We want to know the thickness of a film with (11-20) faces at which Al (hcp) has a mean nearest-neighbour distance of 2.6847 Å, to within 0.0050 Å. The runs below were done with EAM in LAMMPS. Results can be looked up for the settings 5.7, 7.1, 8.5 and 9.9 Å, but not for any intermediate setting.

At 5.7 Å, the first run gives 2.6145 Å.

The first run was made at an extreme setting, and the result was below the target. Only one side of the range is left to try. With 7.1 Å the value is 2.6436 Å.

The last step went the right way but not far enough, so the next run is at 8.5 Å, further on. It gives 2.6847 Å.

With this result the target of 2.6847 Å is met, and the search ends.